Our aim is a volume per atom of 19.63 Å³ for LuF3 (ReO3 type), within 0.03 Å³, by choosing the strain along [001] under uniaxial stress. We find the right setting through WC calculations done with SIESTA. The settings open to us are limited to -1.2, 0, +1.2 and +2.4 %, so only these can be considered.

At 0 %, the first calculation yields 19.40 Å³. We know that stretching a crystal usually gives it more volume. With the current value too low, this points to +1.2 % as the next setting, and the run there gives 19.61 Å³. With this, the target of 19.63 Å³ is met within the tolerance, and we stop.